### Which of the crystals that contain caesium has the required minimum direct gap

This search covers 11 crystals that contain caesium. The goal is a minimum direct gap of 4.4 eV within 0.2 eV, and candidates are calculated one after another using LDA in CP2K.

Each candidate's mean atomic mass is known beforehand and appears in the table below.

```
candidate            structure  mean atomic mass (u)
Cs2HgF4                 I4/mmm                 77.49
CsAgO                   I4/mmm                 85.59
Cs2HgSnTe4               I-42m                136.94
Cs2LaAgCl6               Fm-3m                 72.53
CsMgCl3                   R-3m                 52.71
CsRbTeI6                 F-43m                123.04
CsCdCl3       cubic perovskite                 70.33
Cs2Ge2Br3Cl3             P-4m2                 75.71
CsCdI2Br                  Pmmm                115.80
CsCaF3        cubic perovskite                 46.00
CsYCdN2                  P-4m2                 72.45
```

Earlier results for crystals that contain caesium show that those with a higher mean atomic mass mostly have a smaller minimum direct gap. We use this to guide the choice of the next candidate.

The first candidate is CsCaF3, and its minimum direct gap comes out at 7.2 eV. Too high. We move to a crystal with a higher mean atomic mass, namely CsAgO (85.59 u), which gives 1.4 eV. The last two results, joined by a straight line, indicate a mean atomic mass of about 65.11 u. The next candidate is therefore CsCdCl3, whose mean atomic mass of 70.33 u is closest, and the calculation gives 2.1 eV. The result falls short, so we pick CsMgCl3, with a lower mean atomic mass of 52.71 u. Its result is 4.9 eV. Where this leaves us: the wanted crystal should have a mean atomic mass no lower than 52.71 u and no higher than 70.33 u. No candidate left untried meets that condition, so the search is closed after four runs. The best result was 4.9 eV, obtained for CsMgCl3.